A target volume per atom of 13.3 Å³, with a tolerance of 0.2 Å³, is set for NaNO2 (Imm2). The required share of Na replaced by Li is located by calculations with PBE in VASP. Only the settings 0, 33.3, 66.7 and 100 % are available for runs.

The search is started at 33.3 %, where 12.9 Å³ is obtained. The value lies below the target. To establish the direction, a further run is made at 66.7 %, which gives 11.8 Å³. The search is reversed after a step in the wrong direction, and 0 % is calculated next, giving 14.0 Å³. 13.3 Å³ is bracketed by the results for 0 % and 33.3 %, two neighbouring settings, but neither result is within the tolerance, so no setting is found. The nearest result, 12.9 Å³, was obtained for 33.3 %. Interpolation along a straight line between the two gives about 21 %.